Which strain along [001] under uniaxial stress gives ScN (rock salt) a volume per atom of 11.442 Å³, within 0.010 Å³? To find out, we calculate the volume per atom with PBE in GPAW 26.7.0 at several settings. The choice is restricted to 0, +1, +2 and +3 %, since these are the only settings at which a run can be made.

The search opens with a run at +1 %, which gives 11.504 Å³.
So far the value is too high. Physics gives a clear hint here: stretching a crystal usually gives it more volume. Following that hint, we move to 0 % and obtain 11.437 Å³.
The search is finished, since this value is close enough to 11.442 Å³. It took two runs.
An exact value of 11.442 Å³ would lie, by interpolation, at about +0.07 %.